For ZnCdSe2 (P3m1), the pressure is changed until the mean nearest-neighbour distance is 2.4795 Å, within 0.0030 Å. All runs are done with r2SCAN in the unnamed plane-wave code. Only the values 0, 2, 4 and 6 GPa can be sampled in the calculations.

The starting point is 4 GPa. It gives 2.4577 Å. The last value was too low. It is known that pressure usually brings the atoms closer together. This points to 2 GPa as the next setting. The run gave 2.4804 Å.

The value is within the tolerance. No further runs are needed. The search took two runs. Interpolation between the runs gives about 2.08 GPa for a value of exactly 2.4795 Å.